Which strain along [11-20] under uniaxial stress gives MgZnO2 (P3m1) the mean nearest-neighbour distance we want

The question here is at which strain along [11-20] under uniaxial stress the mean nearest-neighbour distance of MgZnO2 (P3m1) reaches 1.9691 Å, within 0.0006 Å. We answer it with PET-OMAD-S calculations in UPET 0.3.1. Runs can only be done at the following settings: -3, -1.5, 0, +1.5 and +3 %.

The first run, at 0 %, gives 1.9728 Å. We know that stretching a crystal usually moves its atoms apart. With the current value too high, that points toward −3 %, which comes out at 1.9651 Å. From a straight line through the last two points, the target should be at roughly −1.4 %. At −1.5 %, the nearest setting, we get 1.9691 Å. The target of 1.9691 Å is met within the tolerance, and the search ends here.